We want to find, among 10 sheets that contain molybdenum, one whose minimum direct gap is 1.74 eV to within 0.02 eV. Each candidate is calculated in turn with r2SCAN+D3(BJ) in GPAW. The table below lists the mean nearest-neighbour distance of each candidate, taken from earlier calculations.

| candidate | form | mean nearest-neighbour distance (Å) |
|---|---|---|
| MoTeSe | 4 layers | 2.60 |
| MoSeS | single layer | 2.44 |
| MoTeS | single layer | 2.52 |
| MoS2 | 2 layers | 2.40 |
| WMoSe4 | 2 layers | 2.53 |
| W3MoSeS7 | single layer | 2.41 |
| Mo2Se3S | single layer | 2.46 |
| WMoTe4 | 2 layers | 2.73 |
| MoSe2 | 3 layers | 2.53 |
| Mo2SeS3 | single layer | 2.42 |

For sheets that contain molybdenum, a larger mean nearest-neighbour distance mostly goes with a smaller minimum direct gap, as earlier results show. We use this to choose among the candidates.

1. The first candidate is W3MoSeS7, and its minimum direct gap comes out as 1.84 eV.
2. The result is too high. Following the rule of thumb, we pick Mo2Se3S, which has a larger mean nearest-neighbour distance of 2.46 Å, and obtain 1.60 eV.
3. Joining the two most recent results by a straight line, the target should lie at a mean nearest-neighbour distance of roughly 2.43 Å. We therefore try MoSeS (2.44 Å) and obtain 1.67 eV.
4. The last two results, taken along a straight line, point to a mean nearest-neighbour distance of about 2.42 Å. Among those left, Mo2SeS3 with 2.42 Å is nearest, and it gives 1.73 eV.

This crystal is the one we were looking for, found after four runs.